Finding the biaxial strain in the (001) plane that gives NbGe2 (I4/mmm) a chosen volume per atom

The goal here is to find the biaxial strain in the (001) plane at which NbGe2 (I4/mmm) has a volume per atom of 15.880 Å³, within 0.040 Å³. We answer this with HISS, using the unnamed code. Keep in mind that the settings are fixed in advance. Only -1.5, -0.75, 0, +0.75 and +1.5 % can be used.

A first calculation at +0.75 % yields 16.068 Å³.

We know that stretching a crystal usually gives it more volume. With the current value too high, this points to 0 % as the next setting, which gives 15.868 Å³. This meets the tolerance, and the search finishes.